Finding the biaxial strain in the (001) plane that gives CdCuAgSiTe4 (I-4) a chosen density

Let's find the biaxial strain in the (001) plane at which the density of CdCuAgSiTe4 (I-4) hits 5.892 g/cm³, within 0.004 g/cm³. We use Quantum ESPRESSO with PBEsol for each run. Keep in mind that runs are possible only at -0.8, 0, +0.8 and +1.6 %, and at no other setting.

The first run is at +1.6 %, and it gives 5.841 g/cm³. Here the physics tells us where to go: stretching a crystal usually lowers its density. Our value is too low, so we step to 0 % and get 5.894 g/cm³. That falls within the tolerance, so we are done.